The volume per atom of CrGaFeCu (P4mm) is to be brought to 12.375 Å³, within 0.070 Å³, by choosing the pressure. PBE calculations in VASP are used. Runs can be made at 0, 4, 8, 12 and 16 GPa only.

The first run is made at 4 GPa. The result is 12.702 Å³. The result so far was too high. Since pressure lowers the volume per atom, the next run used 12 GPa. It gave 12.030 Å³. By a linear estimate, the target lies at about 7.9 GPa. The run is made at 8 GPa, the nearest possible setting. It yields 12.341 Å³. This is within the tolerance, and the search ended.